A crystal with an ionisation energy of 6.373 eV (tolerance 0.100 eV) is sought among 14 single layers. Each candidate is calculated in turn, using PBE+D3 in Quantum ESPRESSO. The crystal structures had been relaxed beforehand with PBE+D3(BJ).

For reference, the band gap of each candidate, known from previous calculations, is tabulated here.

| candidate | band gap (eV) |
|---|---|
| InSe | 1.618 |
| BiSbTe3 | 0.834 |
| ZnCdCl4 | 4.099 |
| CaHBr | 4.242 |
| LiBiCl4 | 2.917 |
| SbBr3 | 2.479 |
| BiSbI6 | 2.308 |
| GaSe | 2.040 |
| LaIO | 3.464 |
| BiSbTeSe2 | 0.901 |
| MgZnCl4 | 4.579 |
| Bi2Te2S | 0.972 |
| Bi2Te2Se | 0.920 |
| SnSe2 | 0.758 |

Among single layers, earlier results indicate that a larger band gap mostly goes with a higher ionisation energy. The choice of candidates was guided by this.

The first candidate is MgZnCl4. Its ionisation energy comes out as 7.903 eV. The value exceeds the target. A smaller band gap is chosen, that of BiSbI6 (2.308 eV), giving 6.202 eV. From a straight line through the latest two points, a band gap of about 2.536 eV is expected. SbBr3 (2.479 eV) is calculated next: 6.664 eV. Search closed without a match. From the results so far and the rule used to guide the search, the wanted crystal is expected to have a band gap between 2.308 eV and 2.479 eV, but none of the untried candidates falls in that range. The closest result was obtained for BiSbI6, at 6.202 eV. Runs made: three runs.